The task is to find the biaxial strain in the (0001) plane that puts the Poisson's ratio of ScGaN2 (R-3m) at 0.3006, with a tolerance of 0.0010. We calculate with PBEsol, using Quantum ESPRESSO. The available settings are -1, 0, +1 and +2 %. There are no runs at any other setting.

First run, at +2 %: 0.3040.

We started at one end of the settings and landed too high. So the search continues on the only side left, with +1 %, giving 0.2968.

+1 % and +2 % are neighbouring settings, and the target of 0.3006 lies between their results. Neither result is within the tolerance, so no setting qualifies. The closest is +2 %, at 0.3040. A straight line between the two results reaches 0.3006 at about +1.5 %.